### Matching a prescribed transverse speed of sound within crystals of space group R-3m that contain copper

This section identifies which of 13 crystals of space group R-3m that contain copper has a transverse speed of sound of 1.455 km/s, within 0.050 km/s. The transverse speed of sound is calculated for one candidate at a time with PET-OMat-S in UPET.

Values of mean nearest-neighbour distance for the candidates, obtained in earlier calculations, are collected in the table below.

```
candidate  mean nearest-neighbour distance (Å)
Cu4Ru                                   2.5617
Cu3Pt2                                  2.5814
Co2NiCu                                 2.4789
Cu2SbBr                                 2.7051
CuPTe2                                  2.7879
Cu4Pt                                   2.5570
Ni2Cu2Ir                                2.5301
CoNi2Cu2                                2.4802
Co2Cu2Ag                                2.5111
NiCuTe2                                 2.6639
Al2Cu5Rh                                2.4897
NiCuRu2                                 2.5826
TaCu                                    2.8016
```

Earlier calculations on crystals of space group R-3m that contain copper indicate that mean nearest-neighbour distance and transverse speed of sound mostly move in opposite directions: a larger mean nearest-neighbour distance usually accompanies a lower transverse speed of sound. The candidates are chosen accordingly. For the first candidate, Cu2SbBr, the calculation gives 1.633 km/s. A result above the target calls for a crystal with a larger mean nearest-neighbour distance. The next candidate, CuPTe2 (2.7879 Å), gives 2.116 km/s. The result for CuPTe2 moved away from the target, contrary to the rule of thumb, so the mean nearest-neighbour distance does not determine the outcome alone. The search continues. A result above the target calls for a crystal with a larger mean nearest-neighbour distance. The next candidate, TaCu (2.8016 Å), gives 1.468 km/s. This crystal is therefore the one sought, and the search ends.